We look for the strain along [11-20] under uniaxial stress at which MgIBr (P3m1) has a transverse strain of 0.17 %, within 0.04 %. The runs use PBE+D3(BJ) in VASP. The available settings are -1.6, -0.8, +0.8 and +1.6 %. No other settings can be run.

At +0.8 %, the first run gives -0.20 %. The current value is too low, and a crystal that is stretched in one direction usually shrinks across it. We therefore try -1.6 % and get 0.38 %. A straight line through the last two runs reaches the target near -0.73 %. The closest available setting is -0.8 %, which gives 0.19 %. This is within the tolerance, so the search ends.

The following table gives every run in sequence.

| strain (%) | transverse strain (%) |
|---|---|
| 0.8 | -0.20 |
| -1.6 | 0.38 |
| -0.8 | 0.19 |